The target was a Debye temperature of 257.4 K, within 10.0 K. The candidates were 14 crystals that contain sulfur. I calculated one at a time, with MACE-MPA-0 in MACE.

These are the volumes per atom from earlier calculations, one per candidate.

| candidate | structure | volume per atom (Å³) |
|---|---|---|
| CaBe6CdS8 | P-42m | 17.7 |
| MgZn5TeS5 | P3m1 | 22.1 |
| Hg6TeSe4S | P3m1 | 31.4 |
| AlAgSiS4 | I-4 | 22.4 |
| MgZn2HgS4 | P3m1 | 22.6 |
| HfCd2Cu4SnS8 | Amm2 | 21.7 |
| Pb4TeSe2S | I4/mmm | 31.0 |
| Sn2Te3S | R-3m | 31.5 |
| BaNa2S2 | P-3m1 | 27.7 |
| SiGeSO3 | P1 | 17.5 |
| NaAl2Ag3B2S8 | C2 | 19.3 |
| GaCd2AgSe2S2 | Fmm2 | 26.1 |
| Mg4Te2SeS | P3m1 | 29.7 |
| BiSbTe2S | Cm | 33.9 |

I chose by volume per atom. In earlier results for crystals that contain sulfur, crystals with a larger volume per atom mostly have a lower Debye temperature. The first run was for AlAgSiS4. It gave a Debye temperature of 283.3 K. Too high. Next was MgZn2HgS4, with a larger volume per atom of 22.6 Å³. The result was 259.4 K. That matches 257.4 K within the tolerance. This is the one. It took two runs.